Question: at which pressure does the lattice parameter b of SiCO4 (C2) reach 4.979 Å, within 0.020 Å? Calculations with PBE in SIESTA are used to find out. Runs can be done only at 0, 2.5, 5 and 7.5 GPa.

At 5 GPa the result is 4.926 Å.

So far the value is too low. Known from physics: pressure usually shortens the lattice parameters. Next run uses 0 GPa and gives 5.167 Å.

The runs at 0 GPa and 5 GPa bracket the target. A run at 2.5 GPa in between gives 5.022 Å.

No setting meets the tolerance. The target of 4.979 Å lies between the results of 2.5 GPa and 5 GPa, which are neighbours, but neither is close enough. Closest is 2.5 GPa, at 5.022 Å. A straight line between the two results reaches the target at about 3.6 GPa.